At which biaxial strain in the plane normal to [001] does the volume per atom of Ti3Al (P6_3/mmc) come to 17.24 Å³, within 0.08 Å³? We answer this with PBE calculations in the unnamed code. Calculations are only available at the following settings: -4.25, -4.07, -2.05, -1.7, -1.35, -1.3, 0, +0.48, +1.34 and +2.51 %.

The first run, at 0 %, gives 16.69 Å³. The value so far is too low. Since stretching a crystal usually gives it more volume, the next setting to try is +1.34 %, which gave 17.01 Å³. Drawing a straight line through the last two results puts the target at about +2.303 %. We run at +2.51 %, the closest setting available, and get 17.27 Å³. With that, the result is within the tolerance and the search is done.